Which of 8 crystals of space group Pnma that contain selenium has a shear modulus of 30.24 GPa within 0.70 GPa? To answer this, candidates were calculated one after another using PET-OMat-S+D3(BJ) as implemented in UPET 0.3.1.

Earlier calculations provide the formation energy for every candidate. These values are collected in the following table.

```
candidate  formation energy (eV/atom)
LaScSe3                         -1.92
HgSe                            -0.13
SbAsSe3                         -0.18
LaYSe3                          -1.99
In2SeS                          -0.54
ScSbSe3                         -0.96
LaInSe3                         -1.27
MoTeSe                          -0.47
```

For crystals of space group Pnma that contain selenium, earlier calculations indicate that the shear modulus is mostly lower where the formation energy is higher. This relation informed the order in which candidates were examined.

1. We began with SbAsSe3, obtaining a shear modulus of 11.65 GPa.
2. The value lies below the target. The next candidate, LaScSe3, has a lower formation energy of -1.92 eV/atom and yields 29.99 GPa.

This crystal is therefore the one sought, and the search ends here.